### Setting the density of MgSi2 (R-3m) by varying the share of Mg replaced by Al

For MgSi2 (R-3m), we look for the share of Mg replaced by Al that brings the density to 2.33 g/cm³, within 0.02 g/cm³. The runs are done with WC in GPAW 26.7.0. Runs can only be done at 0, 25, 50, 75 and 100 %. Nothing in between is available.

The search begins at 50 %, with a result of 2.48 g/cm³. Too high so far, and one run alone gives no direction. At 25 %, the second run yields 2.40 g/cm³. Joining the last two results by a straight line gives about 3 % for the target. At 0 %, the nearest setting, the result is 2.33 g/cm³. The target of 2.33 g/cm³ is met within the tolerance, and the search finishes after three runs.

Below, the runs discussed above are listed in the sequence in which they were performed.

| share replaced (%) | density (g/cm³) |
|---|---|
| 50 | 2.48 |
| 25 | 2.40 |
| 0 | 2.33 |